Which of these 14 crystals of three elements has an effective hole mass of 0.64 mₑ? We accept anything within 0.06 mₑ and check candidates one by one with r2SCAN+rVV10 calculations in VASP.

From earlier calculations, we already know the band gap of each candidate:

```
candidate        band gap (eV)
Au4BrN (P-43m)             1.2
Sc5BN6 (R32)               2.0
GaBN2 (P-62m)              2.8
Mg4Te3S (Cm)               2.4
Cd4Te3S (Cm)               0.8
Ge2SeS (Pmn2_1)            1.2
BiSbSe3 (R3m)              0.4
ZrTiO4 (I-4m2)             2.6
BiIO (Pnma)                2.3
In2AsP (P-4m2)             0.6
TaAgO3 (R-3c)              2.2
SiSnC2 (P-4m2)             1.4
WMoO6 (Pmn2_1)             1.6
GaInN2 (R-3m)              1.1
```

We can use a trend from earlier results: among crystals of three elements, the band gap and the effective hole mass mostly rise together. So when the effective hole mass should be larger, we pick a candidate whose band gap is larger.

We start with BiIO, and its effective hole mass comes out as 0.79 mₑ.

Too high. TaAgO3, whose band gap is 2.2 eV, is smaller in band gap and gives 1.79 mₑ.

That went the wrong way: TaAgO3 took us away from the target. The band gap is only a rough guide. With the value above the target, we turned to GaInN2, whose band gap is smaller at 1.1 eV, giving 0.60 mₑ.

That matches the target of 0.64 mₑ, and we can stop after three runs.